Finding the biaxial strain in the (11-20) plane at which Nb2InC (P6_3/mmc) reaches a wanted volume per atom

This search targets a volume per atom of 16.00 Å³ (within 0.02 Å³) for Nb2InC (P6_3/mmc), varying the biaxial strain in the (11-20) plane. All runs use r2SCAN in VASP. Runs can be performed at -0.75, 0, +0.75 and +1.5 %, but not at any intermediate setting.

The first calculation, at -0.75 %, yields 15.67 Å³.

Because stretching a crystal usually gives it more volume, a value that is too low points toward +0.75 %. That run gives 16.00 Å³. This is within the tolerance, so the search ends here after two runs.